To find a crystal with a band gap of 6.0 eV within 0.2 eV among 13 crystals that contain rubidium, candidates are calculated one after another with HSE06 in VASP. Structural relaxation preceded these calculations and used PBE.

The mean atomic mass of each candidate is already known and listed below.

| candidate | structure | mean atomic mass (u) |
|---|---|---|
| Rb2PtF6 | P-3m1 | 53.3 |
| CsRbSn2Br6 | P4/mmm | 93.5 |
| CsRbSnBr2Cl4 | I-4m2 | 71.0 |
| CsRbCl8 | Pc | 50.2 |
| Rb2ScAgBr6 | Fm-3m | 80.3 |
| CsRbSnCl6 | F-43m | 61.1 |
| Rb2KCrF6 | Fm-3m | 37.6 |
| RbAsF6 | R-3 | 34.3 |
| Rb4CuPBr3 | P-6m2 | 75.1 |
| CsRbPb2Br6 | P4/mmm | 111.2 |
| Rb2SiF6 | Fm-3m | 34.8 |
| RbKAl2Ge2O8 | P3 | 32.3 |
| RbHfCuN2 | P-4m2 | 71.1 |

Among crystals that contain rubidium, a higher mean atomic mass mostly goes with a smaller band gap, according to earlier results. The search uses this trend to pick the next candidate.

1. For Rb2PtF6, the first candidate, the result is 4.8 eV.
2. With the result below the target, the search moves to a lower mean atomic mass and takes Rb2SiF6 (34.8 u), which gives 9.2 eV.
3. Joining the last two points by a straight line gives about 48.3 u as the mean atomic mass for the target. Among those left, CsRbCl8 at 50.2 u is nearest, with a result of 3.9 eV.
4. Following a straight line through the two latest results, the target lies at a mean atomic mass near 44.1 u, so Rb2KCrF6 (37.6 u), the nearest remaining candidate, is tried and gives 5.9 eV.

This crystal is the one sought, which ends the search after four runs.